### Target mean nearest-neighbour distance for ZrAl2O5 (Cmcm): search over biaxial strain in the (001) plane

For ZrAl2O5 (Cmcm), the biaxial strain in the (001) plane is varied until the mean nearest-neighbour distance comes to 1.922 Å within 0.002 Å. Runs use UPET with PET-OMat-S. Calculations can be run at 0, +1, +2 and +3 % and at no other settings.

At 0 %, the first calculation gives 1.898 Å. It is known that stretching a crystal usually moves its atoms apart. As the value so far is too low, +2 % is chosen next and yields 1.921 Å. This is within the tolerance, so the search ends.